Finding the strain along [100] under uniaxial stress that gives SnSiO4 (Cmmm) a chosen band gap

Our goal: tune the strain along [100] under uniaxial stress until the band gap of SnSiO4 (Cmmm) comes to 2.348 eV, to within 0.009 eV. Each run is an LDA calculation done in Quantum ESPRESSO 7.5. The settings we can run are -1, -0.5, 0, +0.5 and +1 %, and those are the only ones available to us.

A first run at 0 % gives 2.395 eV. That is too high, and from one run we can't tell which way to go. So we try -0.5 % as well, which gives 2.443 eV.

A straight line through the last two runs reaches the target at about +0.49 %. The nearest setting we can use is +0.5 %, and it gives 2.351 eV. That is within the tolerance, and the search stops after three runs.